Finding a target density among crystals with the rock-salt structure

Using HSE06 in the unnamed plane-wave code, I compute the density of one candidate after another among 11 crystals with the rock-salt structure until one is at 7.939 g/cm³ to within 0.200 g/cm³.

The mean atomic mass is already known for every candidate and is listed below.

| candidate | mean atomic mass (u) |
|---|---|
| MgO | 20.15 |
| LaS | 85.48 |
| PbS | 119.63 |
| SrTe | 107.61 |
| NaH | 12.00 |
| PbSe | 143.09 |
| NaCl | 29.22 |
| CdSe | 95.69 |
| PbTe | 167.40 |
| AlN | 20.49 |
| TiC | 29.94 |

For crystals with the rock-salt structure, earlier results suggest that when the mean atomic mass is higher, the density is mostly higher as well. That guides my next pick.

I started with PbS and got 7.457 g/cm³.

That falls short, so I went to a higher mean atomic mass with PbSe (143.09 u): 8.087 g/cm³.

Good enough: this crystal meets the target, and it took two runs.